A search over biaxial strain in the (001) plane for the wanted mean nearest-neighbour distance of TiCo (CsCl type)

The goal is a mean nearest-neighbour distance of 2.569 Å for TiCo (CsCl type), within 0.001 Å. We look for the biaxial strain in the (001) plane that gives it. The runs use WC in GPAW. The catch is that runs exist for -3, -1.5, 0, +1.5 and +3 % and for nothing in between.

Start with 0 %. The value comes out at 2.551 Å.

Right now we are too low. From physics, stretching a crystal usually moves its atoms apart. So the next run should use +1.5 %. That run gives 2.561 Å.

Draw a straight line through the last two runs. It hits the target at about +2.7 %. The nearest setting we can use is +3 %, and it gives 2.568 Å.

This meets the target 2.569 Å within the tolerance. No more runs are needed.

The table below lists every run described so far. They appear in the order in which they were done.

```
strain (%)	mean nearest-neighbour distance (Å)
0	2.551
1.5	2.561
3	2.568
```